### Search among crystals that contain sodium for a set Debye temperature

Search among 11 crystals that contain sodium for a Debye temperature of 273.74 K, tolerance 6.00 K. Method: PET-OMAD-S in UPET, one candidate per run. The search starts from the known mean atomic mass of each crystal, listed here.

| candidate | structure | mean atomic mass (u) |
|---|---|---|
| NaNO3 | R-3c | 17 |
| Na3LiH8N4 | C2 | 9 |
| Na8Se3S | Pm-3m | 38 |
| NaSbO3 | R-3 | 39 |
| Na3YIn2S6 | C2/m | 48 |
| KNaH2 | P4/mmm | 16 |
| NaLiNb2O6 | R3 | 31 |
| NaZnAs | P4/nmm | 54 |
| NaYSe2 | R-3m | 67 |
| Na4IF3 | Pm-3m | 34 |
| Na2MoSiO6 | R-3 | 27 |

In earlier results for crystals that contain sodium, mean atomic mass and Debye temperature mostly move in opposite directions. A higher mean atomic mass points to a lower Debye temperature. The next candidate is picked on that basis.

We start with Na3YIn2S6. Result: 329.30 K. Above target. Next candidate: NaZnAs, whose mean atomic mass is higher at 54 u. Result: 272.76 K. The target was 273.74 K. This crystal meets it, so the search stops.